Finding the pressure that gives LaYGa2O6 (P4/mmm) the wanted lattice parameter a

At which pressure does the lattice parameter a of LaYGa2O6 (P4/mmm) reach 5.454 Å, within 0.005 Å? I ran SevenNet-l3i5 calculations in SevenNet to find out. Calculations were possible at 0, 3, 6 and 12 GPa, and at no other settings.

At 0 GPa the result is 5.483 Å.

The value so far is too high. Since pressure usually shortens the lattice parameters, the next run goes to 3 GPa, which gives 5.454 Å. With 5.454 Å at 3 GPa, the target is met. The search took two runs in all.